One at a time, 10 films that contain barium are calculated with HSE06@PBE in GPAW 26.7.0 until one gives an ionisation energy of 5.0 eV within 0.1 eV. All structures had previously been relaxed at the r2SCAN level. Earlier calculations give the band gap of each candidate, as listed below.

| candidate | crystal structure | film | band gap (eV) |
|---|---|---|---|
| BaWO4(110) | I4_1/amd | 11.3 Å | 6.02 |
| BaCd2P2(11-20) | P-3m1 | 4.5 Å | 1.66 |
| BaSrTe2(001) | – | 13 Å, Ba at the surface | 2.34 |
| BaZrS3(100) | Pnma | 10.6 Å | 2.13 |
| BaCl2(111) | fluorite | 4.2 Å | 6.35 |
| Ba2YNbO6(110) | Fm-3m | 12.0 Å | 3.91 |
| BaNa2S2(11-20) | P-3m1 | 6.8 Å | 2.94 |
| BaO2(001) | I4/mmm | 10.1 Å | 4.11 |
| BaSnS2(010) | P2_1/c | 12.1 Å | 2.61 |
| BaCSNCl(010) | P2_1/m | 9.3 Å | 5.25 |

Guided by earlier results for films that contain barium, in which a larger band gap mostly accompanies a higher ionisation energy, the search picks candidates accordingly.

We begin with BaSrTe2(001), obtaining 4.5 eV.

A larger band gap is needed, and BaNa2S2(11-20) (2.94 eV) is calculated next, returning 4.9 eV.

With a result of 4.9 eV, BaNa2S2(11-20) reaches the target of 5.0 eV in two runs.